Calculations with r2SCAN in GPAW 26.7.0 determine which biaxial strain in its plane brings the film height of Ga2In2Se3S (single layer) to 4.93 Å, within 0.01 Å. Runs are possible only at the following settings: 0, +1.2, +2.4 and +4.8 %.

At 0 %, the first calculation yields 5.11 Å. Because the starting setting lies at the edge of the range and its result is too high, the remaining settings all lie on one side. Of these, +1.2 % is run next and yields 5.07 Å. A straight line through the last two runs reaches the target at about +5.4 %. The nearest available setting is +4.8 %, which gives 4.93 Å. This meets the target of 4.93 Å within the tolerance, and the search is complete after three runs.